# Adjusting the share of Cl replaced by I to reach a required lattice parameter a of Mg2CdPCl3 (P4/mmm)

For Mg2CdPCl3 (P4/mmm), the share of Cl replaced by I is sought at which the lattice parameter a comes to 5.5086 Å (within 0.0300 Å). Calculations with PBE in VASP were used for this. The available settings are limited to 0, 16.7, 66.7, 83.3 and 100 %.

Starting at 100 %, the result is 5.9232 Å. The first run was made at an extreme of the available settings, and its result was too high. Only settings on one side therefore remain, so 66.7 % was tried next. This gave 5.6854 Å. Moving in the same direction, a run at 16.7 % was made, since the last step did not go far enough. It yields 5.6010 Å. The direction was correct but the step was too short. At 0 %, further along, 5.4294 Å is obtained. No available setting reaches the target of 5.5086 Å within tolerance. It is bracketed by the neighbouring settings 0 % and 16.7 %, of which 0 % is closer, with 5.4294 Å. From a straight line between the two results, the target would be met at about 8 %.

A summary of all runs, in the order of execution, is given here.

```
share replaced (%),a (Å)
100,5.9232
66.7,5.6854
16.7,5.6010
0,5.4294
```